We're looking among 12 crystals of four elements for one with a maximum atomic spin moment of 2.918 μB, give or take 0.100 μB. Each candidate is calculated with PBEsol in CP2K 2026.2, one after the other. The structures weren't relaxed again. They had been relaxed with PBE before. The table below lists the density of states near the Fermi level for every candidate, taken from earlier calculations.

```
candidate   structure  DOS within 0.2 eV of the Fermi level (states/eV per atom)
BaSrRu2O6      P4/mmm                                                        1.1
Sr2ZrRuO6        I4/m                                                        0.3
ScFe2CuS4      P4/mmm                                                        0.6
CoPtRu2Si4         Pm                                                        0.4
SrCaFe2O6      P4/mmm                                                        0.2
Sr2RuPbO6        I4/m                                                        0.2
La2VNiO6       P4/mmm                                                        0.3
CrFeBP         Pmn2_1                                                        1.3
MnCu2SnSe4      I-42m                                                        0.2
Sr2HfRuO6        I4/m                                                        0.3
Na5NiSO2       P4/mmm                                                        0.6
Cs2TlNiF6       Fm-3m                                                        0.3
```

We can lean on what is known for crystals of four elements. There, those with a higher density of states near the Fermi level have mostly shown a smaller maximum atomic spin moment, and this guides the choice.

The first candidate is La2VNiO6, which gives 1.254 μB.

Since that's too low, we look for a lower density of states near the Fermi level. For SrCaFe2O6 the density of states near the Fermi level is 0.2 states/eV per atom, and the result is 2.930 μB.

This is close enough to the target of 2.918 μB, so the search can stop with this crystal.